At which strain along [100] under uniaxial stress does the band gap of Al2SbAs (C222) reach 1.03 eV, within 0.01 eV? Calculations with PBEsol in GPAW answer this. The choice of setting is limited to -4.5, -3, -1.5 and 0 %.

We begin at -3 % and get 0.91 eV. This is too low. One run does not show which way to go. So a second run is made at -4.5 %. It gives 0.79 eV. From the last two runs, a straight line puts the target at about -1.5 %. The nearest setting is -1.5 %. There we get 1.03 eV. That is close enough. The search took three runs.

Here are all the runs, in the order in which they were made.

| strain (%) | band gap (eV) |
|---|---|
| -3 | 0.91 |
| -4.5 | 0.79 |
| -1.5 | 1.03 |